**Search over biaxial strain in the (0001) plane for a chosen minimum direct gap of CdGe2I6 (P-3m1)**

This entry records a search over biaxial strain in the (0001) plane for CdGe2I6 (P-3m1). The target is a minimum direct gap of 1.982 eV, within 0.007 eV, and each run is a rev-vdW-DF2 calculation in VASP. The available runs cover 0, +1, +2 and +3 % and nothing in between.

At 0 % the result is 2.005 eV. My first run used a setting at one end of the available range, and the value came out too high. That left only the settings on one side. I ran +2 % next, and it gave 1.932 eV. From a straight line through the last two runs I expect the target near +0.6 %, so I go to +1 %, the closest available. The result is 1.969 eV. The search ends without a match. The target, 1.982 eV, falls between the results for the neighbouring settings 0 % and +1 %, and neither of them is close enough. I list +1 % as the nearest, with 1.969 eV. Interpolating linearly between the two, I would expect the target at about +0.6 %.